Task: find which of 11 crystals that contain aluminium has a mean nearest-neighbour distance of 2.0513 Å, within 0.0300 Å. The mean nearest-neighbour distance is calculated for one candidate at a time with PW91 in GPAW.

Known mean atomic mass for all candidates:

\begin{tabular}{lrr}
\hline
candidate & structure & mean atomic mass (u) \\
\hline
AlN & wurtzite & 20.49 \\
Y2ScAlO6 & P4/mmm & 34.57 \\
Al2GaP3 & Imm2 & 36.10 \\
Al4Sb2AsP & Pm & 57.17 \\
Ga3AlAs4 & P-43m & 66.98 \\
AlGa2Sb3 & P3m1 & 88.62 \\
MgAl2S4 & spinel & 29.50 \\
AlAu2Sn & P-6m2 & 134.91 \\
Al2SbAs & Pmn2\_1 & 62.66 \\
Al2AsP & Pmm2 & 39.96 \\
CsAlO2 & Fd-3m & 47.97 \\
\hline
\end{tabular}

Earlier results for crystals that contain aluminium indicate that those with a higher mean atomic mass mostly have a larger mean nearest-neighbour distance, and the search uses this.

Ga3AlAs4 comes first and gives 2.4851 Å. Too high. A candidate with a lower mean atomic mass is next, AlN (20.49 u), which gives 1.9042 Å. The linear estimate from the last two results is a mean atomic mass of about 32.26 u. The closest candidate left is Y2ScAlO6, at 34.57 u, which gives 2.0445 Å. This crystal is the match, found after three runs.